The task for Y (hcp) is to find the biaxial strain in the (0001) plane that brings its maximum zone-centre phonon frequency without LO shift to 158.4 cm⁻¹, within 0.8 cm⁻¹, using PBEsol calculations in VASP 6.6.1. We can run at -1.2, 0, +1.2 and +2.4 %, with nothing in between.

Run 1, at 0 %, comes out at 152.8 cm⁻¹. This falls short of the target, but a single result does not fix the direction, so the second calculation is placed at +1.2 %. It comes out at 158.4 cm⁻¹. That is within tolerance, so the search stops here.